The aim is to find the biaxial strain in the (001) plane at which the mean nearest-neighbour distance of Sr2HfTiO6 (Pmm2) equals 2.092 Å to within 0.002 Å. Calculations were performed with SevenNet-0 in SevenNet. Calculations are available only at -2.4, -1.2, 0, +1.2 and +2.4 %.

The search starts at 0 %, with a result of 2.104 Å. It is known that stretching a crystal usually moves its atoms apart. As the value so far is too high, the next run used −2.4 % and yielded 2.075 Å.

Drawing a straight line through the last two points places the target at about −1.0 %. The run at −1.2 %, the nearest available setting, gives 2.091 Å. This value lies within the tolerance of the target, and the search stops here.